Here I try to find, out of 12 crystals that contain aluminium, one whose phonon-limited resistivity at 300 K is 4.80 μΩ cm within 1.00 μΩ cm. Each candidate is calculated separately with PBEsol in the unnamed plane-wave code. The Fermi velocity of each candidate is known from earlier calculations and is listed below.

```
candidate	structure	mean Fermi velocity (×10⁵ m/s)
TiAlRu2	Heusler	3.38
TiTaAlRh	P4mm	2.98
V2Al	I4/mmm	2.82
Al2CuRh	P3m1	5.60
Al3Cu	Cmmm	10.29
TiNbAl2	I4/mmm	3.95
Al2NiPt	Heusler	7.97
AlCuRu2	Pmm2	2.83
AlRu	P3m1	3.62
Al2NiRu	Heusler	4.48
HfAl2	I4/mmm	5.70
TiAlIr	I4mm	2.37
```

I chose candidates with this in mind: among crystals that contain aluminium, earlier results show that the phonon-limited resistivity at 300 K is mostly lower where the Fermi velocity is higher.

My first calculation is for TiNbAl2 and gives 24.76 μΩ cm. That is too high, so I take a crystal with a higher Fermi velocity next: Al2NiPt, with 7.97 ×10⁵ m/s. It gives 10.10 μΩ cm. A linear estimate gives a Fermi velocity of about 9.42 ×10⁵ m/s. The nearest remaining candidate is Al3Cu with 10.29 ×10⁵ m/s, and its result is 4.81 μΩ cm. It matches the target of 4.80 μΩ cm, so the search ends with this crystal.